The task is to find the biaxial strain in the (0001) plane that brings the strain normal to the plane of SrCN2 (R-3m) to 0.5 %, within 0.1 %, using PET-OMAD-S in UPET 0.3.1. The runs available to us cover -1.6, -0.8, +0.8 and +1.6 %, and nothing in between.

First we try +0.8 %, which gives -0.5 %. With the value too low, and given that a crystal that is stretched in a plane usually gets thinner across it, the next setting to try is -1.6 %. It gives 1.1 %. Put a straight line through the last two results and it crosses the target around -0.70 %. The closest setting on offer is -0.8 %, which gives 0.5 %. Here the result is inside the tolerance, and the search is done after three runs.